We look for the thickness of a film with (100) faces at which the electron affinity of Al5As4P (I-4) reaches 4.451 eV, within 0.010 eV, using PBEsol in Quantum ESPRESSO. The available settings are 4.5, 8.9, 13.4 and 17.8 Å, and runs are limited to these.

A first run at 13.4 Å returns 4.482 eV. This lies above the target. A second run at 17.8 Å sets the direction and gives 4.457 eV. The target of 4.451 eV is thus met within the tolerance after two runs.